I want the biaxial strain in the (001) plane that brings the in-plane stress of Li3Ag3Sn2 (Pmm2) to 0.7 GPa, within 0.2 GPa, and I find it through PBE calculations in the unnamed code. Only the following settings can be used for a run: -2, -1, +1 and +2 %.

The first run, at -2 %, gives -1.8 GPa. The value so far is too low. Since more stretching needs more tensile stress, I moved to +1 %, which gave 0.8 GPa. This result is close enough to the target of 0.7 GPa, and I end the search after two runs. Exactly 0.7 GPa would lie at about +0.88 %, interpolated between the runs.